Finding the biaxial strain in the (100) plane that gives AlGa3Sb2As2 (Pmm2) a target mean nearest-neighbour distance

The aim is to find the biaxial strain in the (100) plane at which AlGa3Sb2As2 (Pmm2) has a mean nearest-neighbour distance of 2.603 Å, to within 0.001 Å. Calculations use PET-OMat-S in UPET. Calculations can be done at 0, +1, +2 and +3 % only.

The search begins at 0 %, which gives 2.576 Å. So far the value is too low. We know that stretching a crystal usually moves its atoms apart. The search therefore moves to +2 % and obtains 2.594 Å. Drawing a straight line through the last two results gives about +3.0 %. At +3 %, the nearest setting, the result is 2.603 Å. The target is met within the tolerance, and the search is complete.